Target: a lattice parameter a of 4.0005 Å (within 0.0080 Å) for GaAlP2 (R3m). The share of Ga replaced by In is varied and each setting is calculated with PBE in the unnamed code. The entries for this crystal cover 0, 33.3, 66.7 and 100 % and no other settings.

A first calculation at 33.3 % yields 3.9461 Å.

This is too low, and one run does not show which way to go, so a second run is made at 66.7 %. It gives 3.9979 Å.

The result lies within the tolerance, and the search stops here.